# Searching crystals that contain magnesium for a target minimum direct gap

Calculations with LAK in VASP are run on one candidate at a time to find which of 14 crystals that contain magnesium has a minimum direct gap of 4.224 eV, within 0.200 eV. The geometries come from an earlier relaxation with PBEsol and were kept as they were for the present calculations.

The following table lists the candidates together with their mean atomic masses, which were available beforehand.

| candidate | structure | mean atomic mass (u) |
|---|---|---|
| Mg2SeS | P6_3mc | 39.91 |
| Mg4ZrTiO8 | C2/m | 26.02 |
| MgCd2S3 | Immm | 57.55 |
| MgPt3O6 | Cmmm | 70.55 |
| Mg2HfSnO6 | R3 | 44.18 |
| MgSiO3 | C2/c | 20.08 |
| Mg5SeS4 | R3m | 32.87 |
| MgZn3TeS3 | P3m1 | 55.53 |
| Mg3ZnO4 | Pmmm | 25.29 |
| Mg2CdS3 | I-4m2 | 42.87 |
| MgZnCd3Te5 | R3m | 106.49 |
| MgCrO4 | Cmcm | 23.38 |
| MgF2 | rutile | 20.77 |
| MgHfO3 | Cmce | 50.16 |

Among crystals that contain magnesium, earlier results indicate that a higher mean atomic mass mostly goes with a smaller minimum direct gap, so the search was steered by the mean atomic mass of each candidate.

The first candidate is MgF2, which gives 7.872 eV. Being above the target, this calls for a higher mean atomic mass. The next candidate is therefore MgPt3O6, whose mean atomic mass of 70.55 u leads to 0.593 eV. Drawing a straight line through the two most recent results places the target near a mean atomic mass of 45.72 u. The nearest remaining candidate is Mg2HfSnO6 (44.18 u), which yields 4.505 eV. The result is too high. A crystal with a higher mean atomic mass is chosen next, namely MgHfO3, with 50.16 u, and the calculation gives 4.203 eV. This crystal is therefore the one the search was looking for, found after four runs.